The strain along [001] under uniaxial stress is adjusted until the volume per atom of TaP (I4_1md) lies within 0.020 Å³ of 16.641 Å³. Each run uses Hartree-Fock+SOC as implemented in the unnamed code. Only the settings -2, -1, 0, +1 and +2 % are accessible in the calculations.

The search begins at 0 %, which gives 16.393 Å³.
It is known that stretching a crystal usually gives it more volume. With the current value too low, this fixes the side on which the next setting lies. The run at +2 % gave 16.635 Å³.
The result meets the target of 16.641 Å³ within the tolerance. No further run is needed, and the search ends after two runs.